I ask which of 14 crystals of space group Amm2 has a formation energy of -0.773 eV/atom, within 0.060 eV/atom, and calculate the formation energy for one candidate at a time with r2SCAN in GPAW.

I list the candidates with their mean atomic mass, which is known in advance.

| candidate | mean atomic mass (u) |
|---|---|
| KScZr2O6 | 36 |
| YScAlN3 | 34 |
| ZnCd3TeSe2S | 90 |
| TaAlRu | 103 |
| K6SbPTe8 | 88 |
| TaNbMo2P4 | 74 |
| Na6SbPTe8 | 82 |
| Nb2PtW | 141 |
| AlIn3Sb2P2 | 85 |
| Nb2Ru3MoSi3 | 74 |
| TiNbAl4 | 41 |
| La2In3Pt3 | 151 |
| Zn3Ag5 | 92 |
| In4Au4SnSb3 | 144 |

The choice is guided by a trend seen earlier for crystals of space group Amm2. Where the mean atomic mass is higher, the formation energy is mostly higher as well.

For TaAlRu, the first candidate, the result is -0.389 eV/atom.

The value exceeds the target. Next comes K6SbPTe8, with a lower mean atomic mass of 88 u, and it gives -0.790 eV/atom.

This is the crystal I was looking for.